The aim of this part is to find the pressure at which the density of Hf3Nb3C4 (P3m1) reaches 10.71 g/cm³, to within 0.04 g/cm³, using r2SCAN calculations in VASP 6.6.1. Only the settings 0, 4, 8, 12 and 16 GPa were available for the runs.

I started with a run at 0 GPa, which gives 10.12 g/cm³. Physics gives a clear hint here: pressure raises the density. With the value too low, the next setting to try was 4 GPa, and it produced 10.34 g/cm³. The last two runs give a straight line that meets the target at roughly 10.7 GPa, and the run at the closest available setting, 12 GPa, gives 10.73 g/cm³. Since this result lies within the tolerance, the search was complete after three runs.